Among 12 crystals of space group Pmm2, one with a minimum direct gap of 3.5 eV, within 0.1 eV, was sought. Each candidate was calculated in turn with PBE in GPAW. The structures used here had first been relaxed with LDA. The table below gives the known mean atomic mass of each candidate.

| candidate | mean atomic mass (u) |
|---|---|
| Zn2Cd2SeS3 | 66 |
| KLaZr2O6 | 46 |
| Be2Cd2SeS3 | 52 |
| KLaHf2O6 | 63 |
| Al6Sb2As3P | 55 |
| Cd2Hg2SeS3 | 100 |
| Hf3TiO8 | 59 |
| Ga6Sb2As3P | 76 |
| BaSrZr2O6 | 50 |
| Mg2Cd2SeS3 | 56 |
| Hf3SnO8 | 65 |
| HfTiPb2O6 | 74 |

For crystals of space group Pmm2, earlier results indicated that the minimum direct gap is mostly smaller where the mean atomic mass is higher. This was used to pick candidates.

First, HfTiPb2O6 was calculated, giving 2.3 eV. To raise the value, a lower mean atomic mass was needed. Hf3TiO8, with a mean atomic mass of 59 u, came next and gave 2.9 eV. Since the value was too low, Be2Cd2SeS3 was calculated next, as its mean atomic mass of 52 u was lower. The result was 1.6 eV. Contrary to the rule of thumb, Be2Cd2SeS3 took the value further from the target. The mean atomic mass alone did not decide the outcome, and the search went on. To raise the value, a lower mean atomic mass was needed. KLaZr2O6, with a mean atomic mass of 46 u, came next and gave 3.5 eV. The value was within the tolerance, so this crystal was taken as the result of the search.